Calculations with PET-OMat-S in UPET are used to find the strain along [010] under uniaxial stress at which Ti2TaVSi6Ge2 (C2) attains a volume per atom of 14.11 Å³, to within 0.02 Å³. Runs can be carried out at -3, -2, -1 and 0 %, and at no other setting.

A first calculation at 0 % yields 14.43 Å³. Physical reasoning fixes the next step. The present value is too high, and stretching a crystal usually gives it more volume, so the search continues with -2 %, giving 14.22 Å³. A straight line through the last two runs reaches the target at about -3.0 %. The nearest available setting is -3 %, which gives 14.12 Å³. This value lies within the tolerance of the target, so the search stops here.

The runs described above are listed below in the order in which they were performed.

| strain (%) | volume per atom (Å³) |
|---|---|
| 0 | 14.43 |
| -2 | 14.22 |
| -3 | 14.12 |